For Si2SnO6 (C2), we look for the share of O replaced by S at which the band gap comes to 1.879 eV, allowing 0.050 eV either way. We use PBEsol in VASP for each calculation. The available settings are 0, 33.3, 50, 83.3 and 100 %, and runs can only be done at these values.

The first run, at 83.3 %, gives 1.659 eV. Too low. To see which way the value moves, we need a second run, this time at 100 %. It gives 1.451 eV. The linear estimate from the last two runs is about 66 %. The closest setting we can use is 50 %, which gives 1.892 eV. This result is within the tolerance, and we are done after three runs.

Below you will find all of the runs above, listed in the order in which they were done.

```
share replaced (%)  band gap (eV)
83.3                        1.659
100                         1.451
50                          1.892
```